# Tuning the density of MgZnSe2 (P3m1) through the biaxial strain in the (0001) plane

The goal is to find the biaxial strain in the (0001) plane at which the density of MgZnSe2 (P3m1) comes to 4.156 g/cm³, give or take 0.006 g/cm³. The tool for this is PET-OMAD-S, run in UPET 0.3.1. The calculations could be run only at 0, +0.8, +1.6 and +2.4 %.

A first run at 0 % returns 4.240 g/cm³. A known effect guides the next step: stretching a crystal usually lowers its density. The value so far is too high. So the search moves to +1.6 %. That run gives 4.160 g/cm³. This result is close enough to the target of 4.156 g/cm³. The search is over after two runs.